Using r2SCAN in the unnamed plane-wave code, we looked for the strain along [11-20] under uniaxial stress at which the mean nearest-neighbour distance of Ti6GaPb (P-6m2) equals 2.869 Å to within 0.001 Å. Runs are only possible at the following settings: 0, +1, +2 and +3 %.

At +3 %, the first calculation yields 2.853 Å. The first run used the setting at the very end of the range, and its result came out too low. That leaves only the settings on one side of it, so the next run used +1 %, which gave 2.869 Å. The result is within the tolerance, which completes the search after two runs.